Question: which of 10 crystals of two elements has a Debye temperature of 143.05 K, within 20.00 K? The Debye temperature is calculated with PBE+D3 in CP2K, one candidate at a time.

Mean nearest-neighbour distance for each candidate, from earlier calculations:

| candidate | structure | mean nearest-neighbour distance (Å) |
|---|---|---|
| AgI | rock salt | 3.06 |
| BAs | zinc blende | 2.08 |
| GaN | zinc blende | 1.97 |
| AgBr | rock salt | 2.89 |
| P2Se3 | R-3m | 2.57 |
| CdO | rock salt | 2.39 |
| CdSe | rock salt | 2.84 |
| HgTe | wurtzite | 2.85 |
| CdSe | zinc blende | 2.66 |
| GaBi | zinc blende | 2.78 |

For crystals of two elements, earlier results indicate that the Debye temperature is mostly lower where the mean nearest-neighbour distance is larger. The search uses this to decide which candidate to try.

1. Starting with GaN gives a Debye temperature of 604.75 K.
2. Too high. Next is a crystal with a larger mean nearest-neighbour distance, CdSe (rock salt) at 2.84 Å. Result: 257.52 K.
3. This is too high. The next candidate is AgI, whose mean nearest-neighbour distance is larger, at 3.06 Å. It gives 146.04 K.

This crystal meets the target. Done.